## Which of the crystals of space group R3m that contain selenium has the wanted Young's modulus?

I have 12 crystals of space group R3m that contain selenium to choose from and want one with a Young's modulus of 27.76 GPa, within 2.00 GPa. The Young's modulus is calculated with PET-MAD-S 1.6+D3(BJ) in UPET, candidate by candidate. Earlier calculations give the formation energy of each candidate, listed in the table below.

```
candidate    formation energy (eV/atom)
MoSeS                           -0.9056
Zn2Cd3Se2S3                     -0.8419
Mg5Se2S3                        -1.6138
MgZn6Se7                        -0.9392
ScBiTe2Se                       -0.9739
InSbSe3                         -0.4915
Hg4Te3Se                        -0.1940
ZnSnSe2                         -0.5069
Bi3SbTe3Se3                     -0.3359
ZnPbTeSe                        -0.4017
Bi3SbSe6                        -0.4083
Mo2TeSe2S                       -0.6865
```

Among crystals of space group R3m that contain selenium, a higher formation energy mostly goes with a lower Young's modulus, as earlier results show. This tells me which candidate to try.

The first candidate is Bi3SbSe6. Its Young's modulus comes out as 50.12 GPa. Too high, so the next candidate should have a higher formation energy. I pick Hg4Te3Se, with -0.1940 eV/atom, which gives 27.99 GPa. That matches the target of 27.76 GPa, and I stop after two runs.